Target: a bulk modulus of 154.80 GPa, within 1.00 GPa. The candidates are 12 crystals that contain thallium. We run PET-OMAD-S calculations in UPET, one crystal after another.

Earlier calculations cover the volume per atom of each candidate. The values are collected in this table.

```
candidate     structure  volume per atom (Å³)
Tl2BrCl           Fd-3m                 33.36
Li2TlCd           F-43m                 19.12
InTlS2             R-3m                 23.42
Tl2CdTe4            I-4                 35.01
TlCu2S2          I4/mmm                 18.29
TlNi2S2          I4/mmm                 17.29
LiTlSe2           I-42d                 26.76
AlTlHgTe4           I-4                 33.02
YTlTeS             C2/m                 28.46
LuYTl6           P4/mmm                 25.42
LiTlGe     half-Heusler                 22.02
TlPd3            I4/mmm                 16.08
```

For crystals that contain thallium, earlier results link volume per atom and bulk modulus. As the volume per atom rises, the bulk modulus usually falls. The choice follows that link.

We start with Tl2CdTe4. The result is 24.79 GPa. The value falls short. TlPd3 has a smaller volume per atom, namely 16.08 Å³. We calculate it and get 155.21 GPa. This crystal meets the target of 154.80 GPa within the tolerance. We stop here, after two runs.